**Screening crystals that contain selenium for a given maximum atomic spin moment**

Among 9 crystals that contain selenium, a crystal with a maximum atomic spin moment of 0.9 μB is sought, with a tolerance of 0.1 μB. Each candidate is calculated in turn, using PBE in CP2K 2026.2. The structures were not relaxed at the level used here. They were relaxed beforehand with PBE+D3(BJ). The table below lists the density of states near the Fermi level for each candidate. The values come from earlier calculations.

| candidate | DOS within 0.2 eV of the Fermi level (states/eV per atom) |
|---|---|
| VTeSe (P-6m2) | 0.54 |
| LiV3Se6 (P-3m1) | 0.55 |
| ZrVSe2S2 (P3m1) | 0.36 |
| TiPt2Te5Se (P3m1) | 0.40 |
| TaVSe4 (P-6m2) | 0.53 |
| ReMoSe3S (P3m1) | 0.58 |
| VReSe2S2 (P3m1) | 0.81 |
| Hf2VTe3Se3 (P3m1) | 0.43 |
| Re2Te3Se (P3m1) | 0.89 |

Earlier results for crystals that contain selenium show that those with a higher density of states near the Fermi level mostly have a smaller maximum atomic spin moment. This guides the choice of candidates. ReMoSe3S is calculated first. The result is 0.2 μB. Since the result is too low, ZrVSe2S2 is chosen next for its lower density of states near the Fermi level of 0.36 states/eV per atom. It yields 1.5 μB. A straight line through the last two results puts the target at a density of states near the Fermi level of about 0.46 states/eV per atom. Of the crystals left, Hf2VTe3Se3 comes nearest (0.43 states/eV per atom) and gives 1.8 μB. Contrary to expectation, Hf2VTe3Se3 lies further from the target. This shows that the density of states near the Fermi level alone does not decide the outcome. Since the result is too high, LiV3Se6 is chosen next for its higher density of states near the Fermi level of 0.55 states/eV per atom. It yields 1.0 μB. With this result, the target of 0.9 μB is met within the tolerance. The crystal sought has thus been found.